This section finds the pressure giving YTaO4 (P-4m2) a volume per atom of 10.641 Å³, within 0.040 Å³, using PBEsol calculations in SIESTA 5.4.2. The data set contains runs at 0, 4, 8, 12 and 16 GPa and at no other settings.

A first calculation at 0 GPa gives 11.260 Å³. 4 GPa is chosen next. The value so far is too high, and pressure lowers the volume per atom. The run with 4 GPa gives 11.031 Å³. From the last two points, a straight line predicts the target at about 10.8 GPa. Running at 12 GPa, the nearest available value, gives 10.652 Å³. This value meets the target within the tolerance, and the search is finished after three runs.

For reference, the complete list of runs follows, ordered by time of execution.

| pressure (GPa) | volume per atom (Å³) |
|---|---|
| 0 | 11.260 |
| 4 | 11.031 |
| 12 | 10.652 |